### Finding the right pressure for a chosen mean nearest-neighbour distance in TaNb2N3 (C2/m)

At which pressure does the mean nearest-neighbour distance of TaNb2N3 (C2/m) reach 2.1388 Å, within 0.0010 Å? Calculations with PET-OMat-S in UPET can answer this. Runs were possible at a fixed set of settings only. These were 0, 5, 10 and 15 GPa.

At 10 GPa, the calculation gives 2.1472 Å. The search tries 15 GPa next and gets 2.1393 Å. The reason for this choice is simple. The value was too high, and pressure usually brings the atoms closer together. The target is reached at 15 GPa, where the result is 2.1393 Å.